Objective: one of 10 crystals that contain oxygen with a band gap of 1.40 eV, to within 0.20 eV. Method: LDA in CP2K, one candidate per run. Previously calculated formation energies for all candidates are as follows.

\begin{tabular}{lrr}
\hline
candidate & structure & formation energy (eV/atom) \\
\hline
KTl2AsO4 & I-42m & -1.3036 \\
Ca4OF6 & P4\_2/nmc & -3.9874 \\
CuO & wurtzite & -0.6045 \\
MgZnO2 & Pm & -2.1897 \\
AlInCu2O4 & R-3m & -1.7047 \\
MgGeO3 & Pnma & -2.3168 \\
Ti2O3 & R-3c & -3.3090 \\
YGaO3 & R3c & -3.0148 \\
ScAlCu2O4 & C2/m & -2.4384 \\
SiGeSn2O8 & Imm2 & -2.1098 \\
\hline
\end{tabular}

Earlier results for crystals that contain oxygen show that a higher formation energy mostly accompanies a smaller band gap. This trend guides the choice of candidates.

The first calculation, for ScAlCu2O4, yields 2.03 eV. This is above the target, so the next candidate has a higher formation energy: SiGeSn2O8, with a formation energy of -2.1098 eV/atom. It gives 1.94 eV. Since the result is too high, the next candidate has a higher formation energy. AlInCu2O4, with -1.7047 eV/atom, gives 0.63 eV. The search ends without a match. Based on the results so far and the rule guiding the search, the sought crystal should have a formation energy between -2.1098 eV/atom and -1.7047 eV/atom, but none of the untried candidates falls in this range. The closest result is that of SiGeSn2O8, with 1.94 eV.